**Tuning SrNiO3 (P6_3/mmc) to a target density by way of the share of O replaced by S**

Target: a density of 4.34 g/cm³ for SrNiO3 (P6_3/mmc), within 0.07 g/cm³, to be reached by adjusting the share of O replaced by S. Runs use PBEsol in the unnamed plane-wave code. Possible settings: 0, 33.3, 66.7, 83.3 and 100 % only.

The first run, at 0 %, gives 5.53 g/cm³. Since the first run was at the end of the range and already came out too high, the search can move in one direction only. 66.7 % gives 4.55 g/cm³. The last two runs give a linear estimate of about 81 %. Nearest available: 83.3 %, with 4.37 g/cm³. Close enough to 4.34 g/cm³, and the search stops here.